# Locating the biaxial strain in the (001) plane at which AlGa2As2P (Cm) reached the desired volume per atom

We sought the biaxial strain in the (001) plane at which AlGa2As2P (Cm) had a volume per atom of 21.6 Å³, within 0.1 Å³, and answered the question with PBEsol in VASP. Only the settings -2, -1, 0, +1 and +2 % were open to calculation.

Starting at 0 %, the calculation gave 21.9 Å³.

Because stretching a crystal usually gives it more volume, and the value up to this point was too high, −1 % was taken as the next setting. It yielded 21.6 Å³.

This lay within the tolerance of the target, and the search ended there after two runs.